The aim is to find the pressure at which the band gap of Y3CF5 (P-62m) reaches 1.259 eV, within 0.020 eV. This is determined with r2SCAN calculations in VASP. Runs are available at 0, 2, 4 and 6 GPa and at no intermediate or further settings.

The first run, at 0 GPa, gives 1.556 eV. The first run used a setting at one end of the available range, and the result was too high. Only settings on one side are therefore left, and 4 GPa was run next. It gave 1.351 eV.

A linear estimate from the last two results gives about 5.8 GPa. The closest setting that can be used is 6 GPa, and it gives 1.246 eV. The result is within the tolerance, which ends the search. In total, three runs were needed.